This search covers 8 crystals of space group Ima2, and the aim is a formation energy of -0.478 eV/atom within 0.050 eV/atom. Candidates are calculated one by one with SevenNet-0 in SevenNet.

The table below lists the mean atomic mass, already known, for each candidate.

```
candidate   mean atomic mass (u)
Al3InSbAs3                  67.8
WSnSeS3                     79.6
MgSnTeSe                    87.4
Sr2In2O5                    53.9
Ga2AsP                      61.3
CdSnTeSe                   109.4
ZnCuO2                      40.2
MgZn2CdO4                   41.4
```

For crystals of space group Ima2, earlier results point to a link: a higher mean atomic mass usually comes with a higher formation energy. The search uses this as a guide.

The search opens with CdSnTeSe, which gives -0.338 eV/atom. The value lies above the target, so the search turns to a lower mean atomic mass and takes WSnSeS3, at 79.6 u. This gives -0.498 eV/atom. Thus the crystal being looked for is found after two runs.